Screening of crystals of three elements for a target Young's modulus

The question addressed is which of 10 crystals of three elements has a Young's modulus of 157.23 GPa, within 10.00 GPa. The Young's modulus is calculated one candidate at a time with SevenNet-0 in SevenNet 0.13.0.

Earlier calculations provide the volume per atom of every candidate, as shown below.

| candidate | structure | volume per atom (Å³) |
|---|---|---|
| LiAgS | I4/mmm | 23.3 |
| Sc3TiN4 | Pm-3m | 11.0 |
| MgAl2O4 | spinel | 9.7 |
| Mn2AlSb | P2_1 | 15.0 |
| Lu3Sc5Te | P-62m | 25.8 |
| Ti4TaN5 | Immm | 9.9 |
| Ba3Na2Sr3 | R3m | 53.6 |
| Mg4CuS5 | I4/mmm | 17.2 |
| Pb4Se3S | Pm-3m | 29.3 |
| Fe2Ni5Rh | Pmmm | 11.5 |

The selection is guided by a trend seen in earlier results for crystals of three elements: where the volume per atom is larger, the Young's modulus is mostly lower.

A first calculation was made for Sc3TiN4, giving 259.22 GPa.

That is too high, so the next candidate should have a larger volume per atom: LiAgS, with a volume per atom of 23.3 Å³. It gives 20.18 GPa.

Drawing a straight line through the last two results gives a volume per atom of about 16.2 Å³ for the target. Among those left, Mg4CuS5 (17.2 Å³) is nearest, and it yielded 86.22 GPa.

The value is too low. The search moves to a smaller volume per atom. For Fe2Ni5Rh, with 11.5 Å³, the result is 153.58 GPa.

This is the crystal that was looked for, and no further candidates are examined. In total, four runs were required.